### Crystals that contain carbon: matching a target maximum zone-centre phonon frequency without LO shift

Among 10 crystals that contain carbon, one with a maximum zone-centre phonon frequency without LO shift of 1089 cm⁻¹ is sought. The tolerance is 50 cm⁻¹. Candidates are calculated one after the other with CHGNet 0.3.0 in the chgnet package. For each candidate, the bulk modulus is known from previous calculations. The table collects these values.

| candidate | bulk modulus (GPa) |
|---|---|
| WC (WC type) | 225 |
| CoCO3 (R-3c) | 52 |
| SrCoCO2 (P4/mmm) | 147 |
| HfC (rock salt) | 238 |
| K4HfCO6 (Imm2) | 35 |
| K4ZrCO6 (Imm2) | 33 |
| SrFeCO2 (P4/mmm) | 89 |
| BaCoCO2 (P4/mmm) | 124 |
| CaCoCO2 (P4/mmm) | 145 |
| TaC (rock salt) | 269 |

Among crystals that contain carbon, a higher bulk modulus mostly goes with a lower maximum zone-centre phonon frequency without LO shift. Earlier results show this. The choice of candidate follows from it. First candidate: SrCoCO2. The calculation gives 226 cm⁻¹. The value falls short. A lower bulk modulus should help. K4ZrCO6 has 33 GPa and gives 1367 cm⁻¹. The last two results define a straight line. It reaches the target at a bulk modulus of roughly 61 GPa. CoCO3, at 52 GPa, is the nearest remaining crystal. It yields 1092 cm⁻¹. This crystal is the one sought. The search ends.